### Screening of crystals of four elements by band gap

The aim was to find which of 11 crystals of four elements had a band gap of 2.6 eV, within 0.2 eV. The band gap was calculated with HSE06@PBE in GPAW 26.7.0 for one candidate at a time. Before these calculations, the structures were relaxed with PBE.

For all candidates, the mean atomic mass was available beforehand. The values are listed below.

| candidate | mean atomic mass (u) |
|---|---|
| Li2HfMoO6 (C2) | 38 |
| ZrHfGe2O8 (I-4m2) | 45 |
| Ca2InAgO4 (P4/mmm) | 46 |
| Li2ZnSnS4 (I-42m) | 41 |
| Si2GeSnO8 (Immm) | 31 |
| HfSiGe2O8 (P2) | 40 |
| GaInB2N4 (Pm) | 33 |
| CsKPtC2 (P3m1) | 78 |
| TaNbB2O8 (I-4m2) | 35 |
| K2NaInAs2 (Ibam) | 61 |
| Cs2SnI4Br2 (I4/mmm) | 117 |

Among crystals of four elements, a higher mean atomic mass had been found mostly to go with a smaller band gap in earlier results. The search made use of this trend.

ZrHfGe2O8 was calculated first, and its band gap was found to be 6.0 eV.

As the value exceeded the target, the next candidate was CsKPtC2, whose mean atomic mass was higher at 78 u. The result was 2.0 eV.

Being too low, the result led to the choice of K2NaInAs2, a crystal with a lower mean atomic mass of 61 u, which yielded 1.2 eV.

The value for K2NaInAs2 departed from the target rather than approaching it, indicating that factors other than the mean atomic mass were involved. To raise the result, a candidate with a lower mean atomic mass was selected, namely Ca2InAgO4 (46 u). It gave 2.6 eV.

This result identified the crystal that had been sought, after four runs.